Here the search runs over 15 crystals that contain germanium: the aim is a minimum direct gap of 2.104 eV, within 0.100 eV, and each candidate is calculated on its own with optB88-vdW in SIESTA. For each candidate, the volume per atom has already been calculated. Those values are as follows.

| candidate | structure | volume per atom (Å³) |
|---|---|---|
| Al2GeSe | I-42d | 24.9 |
| Ge2SeS | R-3m | 22.4 |
| ZrGeCl6 | P-31m | 28.0 |
| GeSnS2 | Cmc2_1 | 24.3 |
| Hf3GeO8 | Cm | 13.9 |
| ZrGePb2N4 | Cm | 17.2 |
| Ca2SiGeN4 | I-4 | 12.8 |
| GeBiSbS4 | Cm | 24.6 |
| Hf2GeN4 | Pm | 15.5 |
| GeSiC2 | R3m | 11.6 |
| MgGeO3 | C2/m | 10.6 |
| GeBiSbSe4 | Cm | 27.7 |
| GeBi2Te4 | R-3m | 34.1 |
| GeC3O8 | C2 | 9.0 |
| GeSnO3 | Amm2 | 14.1 |

Earlier results for crystals that contain germanium show that those with a larger volume per atom mostly have a smaller minimum direct gap, which helps to guide the choice.

Beginning with GeC3O8, we obtain a minimum direct gap of 3.573 eV. That is too high, so the next candidate should have a larger volume per atom: ZrGePb2N4, with 17.2 Å³. It gives 2.042 eV. That settles it: this is the crystal that meets the target of 2.104 eV.